The aim of this experiment is to find the strain along [11-20] under uniaxial stress at which ScAlN2 (P3m1) has a volume per atom of 12.10 Å³, with a tolerance of 0.01 Å³. The runs use PET-OMAD-S in UPET. The possible settings for a run are limited to -3.6, -2.4, -1.2 and 0 %, so the answer has to be found among these values.

The first run, at 0 %, gives 12.25 Å³. Because stretching a crystal usually gives it more volume, a result that is too high tells us which side to search next. The protocol takes -1.2 % and obtains 12.20 Å³. From the last two results a linear estimate of -3.6 % follows. The nearest available setting to this is -3.6 %, which gives 12.10 Å³. The result lies close enough to the target of 12.10 Å³, and the search stops after three runs.